This search aims to identify, among 12 crystals of four elements, one whose effective hole mass equals 0.674 mₑ within 0.090 mₑ. The effective hole mass of each candidate is computed individually with PBE in the unnamed code.

The band gap of each candidate is known from earlier calculations and is listed below.

| candidate | structure | band gap (eV) |
|---|---|---|
| Mg2AlIn3S8 | R-3m | 1.7 |
| LiInAg6O4 | R-3m | 0.7 |
| YAl6GaO12 | P1 | 3.7 |
| Sc3Zn2GaO8 | R-3m | 2.9 |
| Zn2Cr3AlS8 | R-3m | 0.4 |
| ZnBe3Hg2Te6 | P3m1 | 0.6 |
| Ba2SbPO6 | Fm-3m | 1.9 |
| ScAlGa2N4 | P-42m | 2.4 |
| Ge3PbTeSe3 | Cm | 0.3 |
| ScInSi2O7 | C2 | 3.5 |
| ZrGe3Sn2O9 | P-3m1 | 2.1 |
| AlGaSeO6 | P-42_1m | 0.6 |

The choice of the next candidate is guided by earlier results for crystals of four elements, in which a larger band gap is mostly accompanied by a larger effective hole mass. The first crystal taken up is ScAlGa2N4, and its effective hole mass is found to be 1.681 mₑ. The result lies above the target. Moving to a smaller band gap, the next candidate is Ba2SbPO6 (1.9 eV), which gives 1.060 mₑ. Joining the last two results by a straight line places the target near a band gap of 1.6 eV. Among the candidates left, Mg2AlIn3S8 (1.7 eV) is the closest, and its calculation yields 0.738 mₑ. This lies within the tolerance, and the crystal is accordingly the one being looked for.